Out of 11 films that contain selenium, the goal is one with an ionisation energy of 5.1 eV, within 0.1 eV. Candidates are calculated one after another with LDA in CP2K 2026.2. The crystal structures were relaxed beforehand with PBE, not with the method used for these values. Earlier calculations give the following band gaps for the candidates:

| candidate | crystal structure | film | band gap (eV) |
|---|---|---|---|
| MgZnSeS(11-20) | P3m1 | 12.1 Å | 2.113 |
| KSbSe2(001) | P2/c | 12.5 Å | 0.967 |
| MgZnSe2(11-20) | R3m | 12.4 Å | 1.829 |
| Zn4TeSeS2(010) | Cm | 6.1 Å | 1.983 |
| MgPbSeS(11-20) | R3m | 4.0 Å | 2.270 |
| PbSeO3(001) | P2_1/m | 12.8 Å | 3.107 |
| Sn2TeSe(11-20) | R-3m | 8.8 Å | 0.660 |
| In2SeS(100) | Pmn2_1 | 8.2 Å | 1.157 |
| SnPb4Se5(11-20) | R-3m | 8.7 Å | 0.841 |
| GaInTeSe(100) | C2 | 4.2 Å | 1.193 |
| Zn2Hg2TeSe2S(11-20) | R3m | 6.4 Å | 1.117 |

What helps in picking candidates is that, for films that contain selenium, earlier results mostly pair a larger band gap with a higher ionisation energy.

First up is In2SeS(100), with an ionisation energy of 5.8 eV. Too high. A smaller band gap should help, so Sn2TeSe(11-20) is next, with a band gap of 0.660 eV, and it gives 4.9 eV. The linear estimate through the last two runs is a band gap near 0.770 eV. The best match left is SnPb4Se5(11-20), with 0.841 eV, giving 4.9 eV. That is too low, so the next candidate should have a larger band gap: Zn2Hg2TeSe2S(11-20), with 1.117 eV. It gives 5.7 eV. Drawing a straight line through the last two points, the target sits near a band gap of 0.910 eV. The closest remaining crystal is KSbSe2(001), at 0.967 eV, which gives 5.1 eV. So this crystal is the one, found after five runs.